Biaxial strain in the (001) plane as a handle on the density of Mg4CuO5 (I4/mmm)

I looked for the biaxial strain in the (001) plane that brings the density of Mg4CuO5 (I4/mmm) to 4.20 g/cm³, within 0.01 g/cm³, using PBEsol in VASP. Only -2, -1, 0, +1 and +2 % are available as settings for the runs, so intermediate values can't be checked directly.

The first run, at 0 %, gives 4.30 g/cm³. The value so far is too high. Since stretching a crystal usually lowers its density, the next setting to try is +1 %, which gave 4.25 g/cm³. A straight-line fit to the last two runs points to about +2.0 %. The nearest setting is +2 %, with a result of 4.20 g/cm³. This one is inside the tolerance, which ends the search.